# Searching crystals of space group Pm that contain oxygen for a target shear modulus

Which of 13 crystals of space group Pm that contain oxygen has a shear modulus of 19.9 GPa, within 4.0 GPa? We calculated the shear modulus for one candidate at a time with SevenNet-l3i5+D3(BJ) in SevenNet 0.13.0. For each candidate, the formation energy from earlier calculations is as follows:

```
candidate   formation energy (eV/atom)
Mg4ZnCdO6                      -2.2596
Li2C2SN2O                      -0.7321
Si2GeSnO8                      -2.1359
Ag2C2SN2O                       0.0079
La3YO6                         -3.5250
Lu3YO6                         -3.6814
GdY3Sc4O12                     -3.6275
BaSrTe2O6                      -2.0211
Gd3YSc4O12                     -3.6193
LaLu2YO6                       -3.6070
ZnSn5O6                        -1.3005
MgZn2CdO4                      -1.6321
ZrHfSiGeO8                     -2.7363
```

Going by earlier results for crystals of space group Pm that contain oxygen, candidates with a higher formation energy should mostly have a lower shear modulus, so the choice is made on that basis.

First up is Li2C2SN2O: its shear modulus comes out at 9.6 GPa.

That is too low, so next is a crystal with a lower formation energy: ZnSn5O6, at -1.3005 eV/atom. It gives 20.0 GPa.

This crystal matches the target of 19.9 GPa, and the search stops.